The goal is a density of states near the Fermi level of 0.366 states/eV per atom, within 0.010 states/eV per atom. The candidates are 10 crystals of space group Immm that contain silicon. We calculate them one after the other with PBE, using the unnamed code. Earlier calculations provide one more number per candidate, the volume per atom. See the table.

| candidate | volume per atom (Å³) |
|---|---|
| CoNi2Si6 | 13.1 |
| Co2IrSi6 | 13.7 |
| Co2NiSi6 | 12.9 |
| Co2PtSi6 | 13.9 |
| NiRu2Si6 | 14.4 |
| Ti2NiSi6 | 15.4 |
| Y2AlSi2 | 20.4 |
| Ni2RuSi6 | 13.9 |
| NiIr2Si6 | 14.9 |
| Ba3Al2Si2 | 31.5 |

For crystals of space group Immm that contain silicon, earlier results show that a larger volume per atom mostly goes with a higher density of states near the Fermi level. We use this to pick the next candidate.

We start with Ni2RuSi6. Its density of states near the Fermi level comes out as 0.243 states/eV per atom. The result is too low, so we go to a larger volume per atom. The next candidate is Y2AlSi2 (volume per atom 20.4 Å³). We get 0.485 states/eV per atom. A linear estimate from the last two results gives a volume per atom of about 17.2 Å³. Among the crystals left, Ti2NiSi6 is nearest, at 15.4 Å³. It gives 0.587 states/eV per atom. The rule of thumb fails for Ti2NiSi6. Its result moved away from the target. So the volume per atom alone does not decide it. We go on. Since the value is above the target, a crystal with a smaller volume per atom comes next. NiRu2Si6, whose volume per atom is 14.4 Å³, yields 0.364 states/eV per atom. This is the crystal we were looking for.